The task: among 9 crystals of two elements, find a crystal with a shear modulus of 18 GPa, within 2 GPa. LAMMPS with MEAM calculates one candidate after another. Earlier calculations provide the following values of the mean nearest-neighbour distance for the candidates.

```
candidate  structure  mean nearest-neighbour distance (Å)
Al6Co           C2/m                               2.6610
Ni2Pd         I4/mmm                               2.5423
CoCu           Fd-3m                               2.5417
Mn3Fe5         Im-3m                               2.4937
CoNi2           C2/m                               2.4900
Cu2Pd5          C2/m                               2.5700
Cr5Co           Cmmm                               2.4318
LiMg7          Im-3m                               3.0783
Ni2Pd       P6_3/mmc                               2.4529
```

Earlier results for crystals of two elements show that those with a larger mean nearest-neighbour distance mostly have a lower shear modulus, and this guides the choice of the next candidate.

The first candidate, Ni2Pd (I4/mmm), gives 74 GPa. The result lies above the target. We therefore turn to LiMg7, whose mean nearest-neighbour distance of 3.0783 Å is larger, and obtain 18 GPa. This value meets the target of 18 GPa, so the search has found its crystal.